At which biaxial strain in the (010) plane does the band gap of VReMo2S8 (Imm2) reach 0.24 eV, within 0.03 eV? To answer this, we ran r2SCAN+D3(BJ) calculations in VASP. We only have calculations at -2.4, -1.2, 0, +1.2 and +2.4 %, so those are the settings to choose from.

A first calculation at +1.2 % comes out at 0.43 eV. The target is lower than that, but one point isn't enough to know which way to go. A run at -1.2 % gives 0.83 eV.

From the last two runs, a linear estimate gives roughly +2.3 %. The next run is at +2.4 %, the nearest available, and gives 0.25 eV. That is within the tolerance, so the search stops here.